This section looks at the lattice parameter a of In3SbAs2 (I-4m2). We look for the share of In replaced by Al where it equals 6.1605 Å, within 0.0200 Å. All runs use PBEsol in VASP. The runs are limited to 0, 16.7, 66.7, 83.3 and 100 %.

We start at 83.3 %. The result is 5.9093 Å. That is too low. To find out which way to go, we make a second run at 16.7 %. The result is 6.1708 Å. This is within the tolerance of the target, so the search ends. To reach exactly 6.1605 Å, interpolation between the runs suggests a setting of about 19.3 %.